Using Quantum ESPRESSO 7.5 with PBEsol, we calculate the volume per atom of one candidate at a time until one of the 13 crystals of space group Cmcm comes within 0.90 Å³ of 30.07 Å³.

Here are the candidates together with their known mean atomic mass.

| candidate | mean atomic mass (u) |
|---|---|
| Mn2O3 | 31.57 |
| In | 114.82 |
| LiCuO2 | 25.62 |
| TlCuO | 94.64 |
| Al2Ni | 37.55 |
| InCl | 75.13 |
| BaSe2 | 98.42 |
| BaBiClO2 | 82.75 |
| BaZnSO | 62.69 |
| InBr | 97.36 |
| VCrO4 | 27.82 |
| Ti2NbN3 | 38.44 |
| InI | 120.86 |

For crystals of space group Cmcm, earlier results give a useful rule: the mean atomic mass and the volume per atom mostly rise together, so a higher mean atomic mass points to a larger volume per atom. We let this guide the search. We start with BaZnSO. Its volume per atom is 18.97 Å³. Since we are below the target, we move to a higher mean atomic mass. The candidate is BaSe2 (98.42 u), and it gives 33.63 Å³. Drawing a straight line through the two latest results, we expect the target at a mean atomic mass of about 89.74 u. We take TlCuO, at 94.64 u, and obtain 17.67 Å³. To bring the result up, we pick a crystal with a higher mean atomic mass, namely InBr at 97.36 u. The calculation gives 30.26 Å³. That is within the tolerance, so this crystal is the one we wanted.